**Finding the wanted formation energy among crystals of space group P4/mmm**

Using MS2 in VASP 6.6.1, we calculate the formation energy of 12 crystals of space group P4/mmm one at a time until one lies within 0.080 eV/atom of −2.024 eV/atom. The following table gives the mean nearest-neighbour distance of the candidates, taken from earlier calculations.

```
candidate  mean nearest-neighbour distance (Å)
TiNbRu2                                 2.6610
SrHf2PbO6                               2.2188
TiAl3Ni2                                2.5282
BaSn2PbO6                               2.2101
CdPbSe2                                 2.9569
TaW2Mo                                  2.7465
HfTaCN                                  2.2312
MnAl                                    2.5585
NbAl3Ni2                                2.5326
Ag3Au                                   2.8618
ZrHfCN                                  2.2941
ZnPd                                    2.6234
```

Earlier results for crystals of space group P4/mmm show that those with a larger mean nearest-neighbour distance mostly have a higher formation energy. This guides the choice of the next candidate.

First we calculate ZrHfCN: the formation energy is −1.456 eV/atom.

The result exceeds the target. We pick a crystal with a smaller mean nearest-neighbour distance, BaSn2PbO6 at 2.2101 Å, and obtain −2.021 eV/atom.

The search ends with this crystal, which meets the target after two runs.